Worked example: the pressure at which As2H2C9S2Cl2 (P-1) reaches a given lattice parameter b

Worked exercise: using rVV10 in the unnamed plane-wave code, determine the pressure for which the lattice parameter b of As2H2C9S2Cl2 (P-1) equals 8.28 Å to within 0.03 Å. The settings at which a run can be made are 0, 0.5, 1 and 2 GPa, and none besides.

Starting at 0 GPa, the result is 8.55 Å. As the current value is too high and pressure usually shortens the lattice parameters, the search moves to 1 GPa. This gives 8.28 Å. This meets the target of 8.28 Å within the tolerance, and the search ends after two runs.